Finding a target longitudinal speed of sound within crystals of space group P3m1

One candidate at a time, PET-MAD-S 1.6 calculations in UPET 0.3.1 give the longitudinal speed of sound of 13 crystals of space group P3m1 until one reaches 4.9 km/s, within 0.1 km/s.

Already at hand is the mean atomic mass of every candidate:

```json
[
  {"candidate": "Al2CuRh", "mean atomic mass (u)": 55.10},
  {"candidate": "Zr2VCN2", "mean atomic mass (u)": 45.57},
  {"candidate": "GePbC2", "mean atomic mass (u)": 75.96},
  {"candidate": "Si5Ge6Pb", "mean atomic mass (u)": 65.28},
  {"candidate": "MgHg2Te2Se", "mean atomic mass (u)": 126.61},
  {"candidate": "ZrHfCN", "mean atomic mass (u)": 73.93},
  {"candidate": "Al3GaSb2As2", "mean atomic mass (u)": 68.00},
  {"candidate": "La2Au2GeSn", "mean atomic mass (u)": 143.85},
  {"candidate": "Hg4TeS3", "mean atomic mass (u)": 128.27},
  {"candidate": "Mg4Hg2Te3Se3", "mean atomic mass (u)": 93.18},
  {"candidate": "Al2CuAu", "mean atomic mass (u)": 78.62},
  {"candidate": "LuCdCuAs2", "mean atomic mass (u)": 100.15},
  {"candidate": "Hg6SeS5", "mean atomic mass (u)": 120.23}
]
```

Earlier results for crystals of space group P3m1 show that a higher mean atomic mass mostly goes with a lower longitudinal speed of sound. This guides the choice.

1. A first run on Al2CuAu returns a longitudinal speed of sound of 4.2 km/s.
2. The last result is below the target, so the search moves to a lower mean atomic mass. Si5Ge6Pb, with 65.28 u, gives 5.1 km/s.
3. Joining the last two results by a straight line points to a mean atomic mass of roughly 68.24 u. Al3GaSb2As2 lies nearest with 68.00 u and yields 4.9 km/s.

That matches 4.9 km/s within the tolerance, so this is the crystal.